At which biaxial strain in the (0001) plane does the maximum zone-centre phonon frequency without LO shift of WMoSe2S2 (P3m1) come to 414.7 cm⁻¹, within 1.0 cm⁻¹? We answer this with GFN1-xTB calculations in tblite. Runs are possible only at 0, +1.5, +3 and +4.5 %.

At +1.5 %, the first run gives 407.2 cm⁻¹. This is too low, and one run does not show which way to go, so a second run follows at +4.5 %. It gives 391.6 cm⁻¹. A linear estimate from the last two runs puts the target near +0.1 %. We run at 0 %, the closest available setting, and get 414.8 cm⁻¹. This is within tolerance of the target, so the search ends.

The table lists every run above in the order it was made.

| strain (%) | max. phonon at Γ, no LO shift (cm⁻¹) |
|---|---|
| 1.5 | 407.2 |
| 4.5 | 391.6 |
| 0 | 414.8 |